**Finding a crystal with a wanted density of states near the Fermi level among crystals of space group R-3m that contain platinum**

Target: a density of states near the Fermi level of 1.007 states/eV per atom, within 0.050 states/eV per atom, among 11 crystals of space group R-3m that contain platinum. Candidates are computed one by one using PBE in Quantum ESPRESSO 7.5. Relaxation of the structures was done earlier with PBEsol.

The known mean atomic mass of each candidate:

| candidate | mean atomic mass (u) |
|---|---|
| CoPt | 127.01 |
| AlCu2Pt | 87.29 |
| CoPtMo2Si2 | 83.68 |
| PtIr | 193.65 |
| CoPtSi4 | 61.06 |
| Cu2AgPt | 107.51 |
| PtRh | 149.00 |
| PtRu3 | 124.57 |
| FePt | 125.46 |
| Ni3Pt | 92.79 |
| Co2PtRh | 103.96 |

Following earlier results for crystals of space group R-3m that contain platinum, in which a higher mean atomic mass mostly came with a higher density of states near the Fermi level, the choice is made accordingly. The search begins with Cu2AgPt, at 0.331 states/eV per atom. Since the value is too low, we pick PtRh with its higher mean atomic mass (149.00 u) and obtain 1.685 states/eV per atom. By a straight line through the last two results, the target lies at a mean atomic mass of about 128.22 u. The closest remaining crystal, CoPt (127.01 u), gives 1.019 states/eV per atom. The target, 1.007 states/eV per atom, is met within tolerance, so the search ends with this crystal after three runs.